## Crystals that contain mercury and their minimum optical phonon frequencies: finding a match

We're looking among 11 crystals that contain mercury for one with a minimum optical phonon frequency of 27.5 cm⁻¹, give or take 3.0 cm⁻¹. Each candidate is calculated with r2SCAN in GPAW, one after the other.

So before starting, here is the volume per atom of each candidate, as found in earlier calculations.

```
candidate           volume per atom (Å³)
Cd2HgTe2S (P3m1)                    31.8
HgCdTe2 (P3m1)                      35.3
CdHg2Te3 (P3m1)                     35.4
Hg2TeSe (R3m)                       32.6
HgPt3 (Cu3Au type)                  16.5
LiGaHg2Te4 (I-4)                    32.5
Hg3Se2S (I-4m2)                     28.6
Zn2HgTe2Se (I-4m2)                  28.5
Cu2HgGeS4 (I-42m)                   20.1
HgPd (P4/mmm)                       17.7
ZnHg3Te4 (P-43m)                    33.6
```

Among crystals that contain mercury, a larger volume per atom has mostly gone with a lower minimum optical phonon frequency in earlier results, so we can use the volume per atom as a guide.

The first candidate is ZnHg3Te4, which gives 20.3 cm⁻¹.

Since that's too low, we look for a smaller volume per atom. For Cd2HgTe2S the volume per atom is 31.8 Å³, and the result is 20.8 cm⁻¹.

Too low. We go to a smaller volume per atom and take Hg3Se2S, whose volume per atom is 28.6 Å³. That gives 11.7 cm⁻¹.

Against what the rule of thumb suggests, Hg3Se2S takes us further from the target, which shows the volume per atom isn't the whole story. Since that's too low, we look for a smaller volume per atom. For Zn2HgTe2Se the volume per atom is 28.5 Å³, and the result is 28.1 cm⁻¹.

So this crystal is the match, and the search ends after four runs.